Here the candidates are 13 crystals of two elements, and the target is a volume per atom of 26.3 Å³ within 2.0 Å³. We compute it with PBE in the unnamed plane-wave code for one crystal at a time. The table lists the mean atomic mass of the candidates, which is known in advance.

<table>
<tr><th>candidate</th><th>mean atomic mass (u)</th></tr>
<tr><td>SiC (WC type)</td><td>20.0</td></tr>
<tr><td>InP2 (P-6m2)</td><td>58.9</td></tr>
<tr><td>In3B2 (R-3m)</td><td>73.2</td></tr>
<tr><td>GeCl3 (P4/mmm)</td><td>44.7</td></tr>
<tr><td>B3P (I4/mmm)</td><td>15.9</td></tr>
<tr><td>LaS (rock salt)</td><td>85.5</td></tr>
<tr><td>Ba3C (Cu3Au type)</td><td>106.0</td></tr>
<tr><td>InB3 (R-3m)</td><td>36.8</td></tr>
<tr><td>Cs3In (I4/mmm)</td><td>128.4</td></tr>
<tr><td>K3Al (Cu3Au type)</td><td>36.1</td></tr>
<tr><td>AlCu6 (Fm-3m)</td><td>58.3</td></tr>
<tr><td>Al3H2 (P-62m)</td><td>16.6</td></tr>
<tr><td>Si2C (rutile)</td><td>22.7</td></tr>
</table>

For crystals of two elements, earlier results suggest a simple rule: a higher mean atomic mass usually means a larger volume per atom. We let this rule steer the search.

The first candidate is InB3, and its volume per atom comes out as 12.0 Å³. With the value too low, the next choice is In3B2, which has a higher mean atomic mass of 73.2 u and gives 18.1 Å³. From the last two results, a linear estimate gives a mean atomic mass of about 122.1 u. Among the crystals not yet calculated, Cs3In is closest with 128.4 u. Its result is 64.6 Å³. Drawing a straight line through the last two results, we expect the target at a mean atomic mass of roughly 82.9 u. We take LaS (85.5 u) and obtain 25.5 Å³. This crystal matches the target of 26.3 Å³, and the search ends after four runs.